Finding the strain along [001] under uniaxial stress that gives Li2Te (antifluorite) a chosen band gap

Target: a band gap of 2.141 eV ± 0.010 eV for Li2Te (antifluorite). Setting varied: strain along [001] under uniaxial stress. Method: PBEsol, run in VASP. Only the settings -4.5, -3, -1.5 and 0 % are available for runs.

Starting at 0 %, the result is 2.336 eV. With the first run at the edge of the range already too high, the remaining candidates all lie on one side. The next is −3 %, with 2.138 eV. This matches the target of 2.141 eV within the tolerance, so the search ends after two runs.